Using LDA in VASP, we go through 12 crystals that contain oxygen one at a time, looking for a maximum zone-centre phonon frequency without LO shift of 1086.01 cm⁻¹ within 20.00 cm⁻¹. From earlier calculations we already know the mean nearest-neighbour distance of each candidate:

| candidate | mean nearest-neighbour distance (Å) |
|---|---|
| La2ScAlO6 (R-3) | 2.01 |
| Na2CdSe2O6 (R-3m) | 1.88 |
| TiSiO4 (Cmmm) | 1.81 |
| SnSiO4 (Pc) | 1.73 |
| InAgO (P4/mmm) | 2.25 |
| Ba2TaAsO6 (Fm-3m) | 2.18 |
| W3MoO12 (I4mm) | 1.82 |
| SiO2 (fluorite) | 1.96 |
| La2ScGaO6 (P4/mmm) | 2.09 |
| LuNbO4 (P-4m2) | 2.07 |
| YAlO3 (R-3) | 1.95 |
| ScAgO2 (P3m1) | 1.99 |

The choice is guided by earlier results for crystals that contain oxygen, in which those with a larger mean nearest-neighbour distance mostly have a lower maximum zone-centre phonon frequency without LO shift.

First up is YAlO3, with a maximum zone-centre phonon frequency without LO shift of 686.89 cm⁻¹. The value is too low. Going to a smaller mean nearest-neighbour distance, the next candidate is SnSiO4 at 1.73 Å, giving 1072.67 cm⁻¹. This crystal meets the target, and we stop after two runs.